# Which biaxial strain in the (0001) plane gives AlInAs2 (R3m) the band gap we want?

In this exercise, we look for the biaxial strain in the (0001) plane at which AlInAs2 (R3m) has a band gap of 0.430 eV, to within 0.009 eV. The calculations use PBEsol in Quantum ESPRESSO 7.5. You can only run the calculation at the following settings: -1, 0, +1 and +2 %.

At 0 %, the first calculation gives 0.487 eV. That is too high. One run does not show which way to go, so the second run is at −1 %. It gives 0.503 eV. The direction was wrong. A run on the other side, at +2 %, gives 0.408 eV. A straight line through the last two runs reaches the target at about +1.3 %. The nearest available setting is +1 %, which gives 0.453 eV. Between +1 % and +2 % there is no other setting to try, and the target of 0.430 eV falls between their results. Neither result is within the tolerance. We report +2 % as the closest, with 0.408 eV, and note that a straight line between the two results crosses 0.430 eV at about +1.5 %.